### Matching a desired formation energy across crystals of space group P4/nbm

We seek, among 10 crystals of space group P4/nbm, a crystal whose formation energy equals -3.35 eV/atom to within 0.10 eV/atom, calculating the formation energy of each candidate in turn with Quantum ESPRESSO using PBEsol. The volume per atom of each candidate is known from earlier calculations and is listed in the following table.

```
candidate  volume per atom (Å³)
BaRu2PbO6                  12.4
PtPb4                      26.5
AlGa4                      18.3
YNbO4                      11.9
ZrHfO4                     10.8
MnNiCl4                    19.1
Ga4Pb                      21.4
ZnGa4                      17.6
ZrTiO4                     10.4
LaIn6                      26.3
```

Earlier results for crystals of space group P4/nbm show that those with a larger volume per atom mostly have a higher formation energy, and this trend guided the choice of candidates. The first candidate is MnNiCl4, whose formation energy comes out as -0.62 eV/atom. As the result exceeds the target, the search turns to a crystal with a smaller volume per atom, namely ZrTiO4 (10.4 Å³), and obtains -3.32 eV/atom. This crystal is therefore the one that was sought, and the search ended there.